Calculations at the PBE level in SIESTA were used to locate the biaxial strain in the (0001) plane at which MgSiO3 (R-3) attains a minimum direct gap of 6.3 eV, to within 0.1 eV. Runs can be carried out only at -3, -1.5, 0, +1.5 and +3 %, with no intermediate settings.

Starting at 0 %, we obtain 5.7 eV.

This is too low, and since a single run does not show which direction to take, a second run was made at -3 %, giving 6.3 eV. The value is within the tolerance, which ends the search.